LDA calculations in GPAW 26.7.0 are used to find the biaxial strain in the (100) plane that gives MgCoO2 (Pmmm) a mean nearest-neighbour distance of 2.066 Å. A result within 0.001 Å counts as a match. Runs are available only at -2, -1, 0, +1 and +2 %.

First run: 2.059 Å at 0 %.

A value that is too low calls for a change of setting. It is known that stretching a crystal usually moves its atoms apart. This points to +2 %. With +2 %, the value is 2.066 Å.

The result meets the target within the tolerance. No further runs are needed.